**Which of the sheets that contain bismuth has the wanted ionisation energy**

Among 9 sheets that contain bismuth, I look for one with an ionisation energy of 5.5 eV, within 0.1 eV, calculating one candidate at a time with LDA in CP2K 2026.2. We already have the mean nearest-neighbour distance for every candidate from earlier calculations. They are:

| candidate | form | mean nearest-neighbour distance (Å) |
|---|---|---|
| Bi2Te2Se | single layer | 3.022 |
| InBiTe2Se | single layer | 2.869 |
| BiSbCl6 | single layer | 2.660 |
| Bi3SbSe6 | single layer | 2.834 |
| BiSbI6 | single layer | 3.015 |
| BiSbTeSe2 | 3 layers | 2.890 |
| InBiSe3 | single layer | 2.740 |
| Bi2Te3 | 2 layers | 3.076 |
| BiSbBr6 | single layer | 2.809 |

The choice follows a trend from earlier results for sheets that contain bismuth: a larger mean nearest-neighbour distance mostly comes with a lower ionisation energy. My first calculation is for BiSbBr6 and gives 7.0 eV. Since the result lies above the target, I pick Bi2Te2Se, whose mean nearest-neighbour distance is larger at 3.022 Å. It gives 5.5 eV. This lies within the tolerance, so the search ends with this crystal after two runs.